This part of the report searches 10 crystals that contain aluminium for one with a band gap of 1.7 eV, within 0.1 eV, and the band gap of each candidate is calculated in turn with r2SCAN in VASP.

The following table summarises the mean nearest-neighbour distance of each candidate as known from earlier calculations.

| candidate | structure | mean nearest-neighbour distance (Å) |
|---|---|---|
| Al5GeSn2 | P3m1 | 2.6981 |
| AlCdCuHgSe4 | I-4 | 2.4742 |
| AlGa2As2P | I-4m2 | 2.4145 |
| La3AlO6 | Amm2 | 2.1099 |
| Al2In4Sb3N3 | Cm | 2.2485 |
| NaAlGe | P4/nmm | 2.7736 |
| InAlSb2 | R3m | 2.7152 |
| ScAlGaN3 | P3m1 | 2.1089 |
| ZrTiAl6 | P4/nmm | 2.7773 |
| AlGa2InSb2As2 | Cm | 2.5349 |

For crystals that contain aluminium, earlier results indicate that a larger mean nearest-neighbour distance usually goes together with a smaller band gap. This helped in deciding which candidate to try.

The first candidate is AlGa2InSb2As2, whose band gap comes out as 0.5 eV. The result is too low, which points to a smaller mean nearest-neighbour distance. The next candidate is therefore La3AlO6, with a mean nearest-neighbour distance of 2.1099 Å, and it gives 3.5 eV. Drawing a straight line through the last two results, the target would be reached at a mean nearest-neighbour distance of about 2.3649 Å, so the nearest remaining candidate, AlGa2As2P (2.4145 Å), was calculated next and gives 1.8 eV. This is close enough to the target of 1.7 eV, so this crystal is the one that was sought, found after three runs.